We are looking among 10 crystals that contain oxygen for one with a band gap of 7.40 eV, give or take 0.20 eV. Each candidate is calculated separately with GLLB-SC in GPAW. The crystal structures were relaxed beforehand with r2SCAN, a different method from the one used here.

This table gives the known mean atomic mass for every candidate.

| candidate | structure | mean atomic mass (u) |
|---|---|---|
| SiGeO4 | Pmma | 27.5 |
| K3BrO | Pm-3m | 42.6 |
| ZrTiSn2O6 | Pmm2 | 47.3 |
| SrCaTi2O6 | P4/mmm | 31.9 |
| Si2GeSnO8 | C2 | 31.3 |
| Ba2SnO4 | I4/mmm | 65.3 |
| Mg4TiSnO8 | F-43m | 28.0 |
| HfSi2GeO8 | P3m1 | 36.3 |
| In2O3 | C2/m | 55.5 |
| NaSn2BiO6 | P4mm | 56.5 |

For crystals that contain oxygen, earlier results point to a pattern: when the mean atomic mass is higher, the band gap is mostly smaller. We choose candidates with that in mind.

1. Starting with In2O3, we get 2.75 eV.
2. Since that is too low, we choose Mg4TiSnO8, with a lower mean atomic mass of 28.0 u, and obtain 5.77 eV.
3. That is too low, so the next pick has a lower mean atomic mass: SiGeO4, at 27.5 u. It gives 7.24 eV.

So this crystal is the one we were looking for.